Matching a wanted formation energy with one of the crystals of space group Pm that contain germanium

We look for a formation energy of −0.74 eV/atom, within 0.01 eV/atom, among 15 crystals of space group Pm that contain germanium, calculating one candidate at a time with PW91 in SIESTA. Here is the volume per atom of each candidate, as found in earlier calculations.

| candidate | volume per atom (Å³) |
|---|---|
| PtIr3Si2Ge2 | 15.64 |
| Co3NiSi3Ge | 12.37 |
| NiPd3Si3Ge | 14.94 |
| NiRu3Si3Ge | 13.87 |
| Ni4Si3Ge | 12.71 |
| Si3GeSn2N8 | 12.74 |
| PdPtIr2Si2Ge2 | 15.74 |
| Zr2Si3GeN8 | 12.86 |
| Ni2Ru2Si3Ge | 13.54 |
| Ni2Pd2SiGe3 | 14.96 |
| Co2Ni2Si3Ge | 12.48 |
| Ni2Pt2Si3Ge | 14.37 |
| Pd2PtIrSi2Ge2 | 15.95 |
| PdPtSiGe | 16.23 |
| ZrTiSiGe | 17.15 |

Among crystals of space group Pm that contain germanium, a larger volume per atom mostly goes with a lower formation energy, according to earlier results. This helps us choose.

We start with NiRu3Si3Ge. Its formation energy comes out as −0.43 eV/atom. The result is above the target, so we move to a larger volume per atom. The crystal PdPtSiGe, at 16.23 Å³, gives −0.49 eV/atom. To come down, we choose ZrTiSiGe, whose volume per atom is larger, at 17.15 Å³. Its result is −0.74 eV/atom. That is close enough to the target of −0.74 eV/atom, so this crystal is the answer.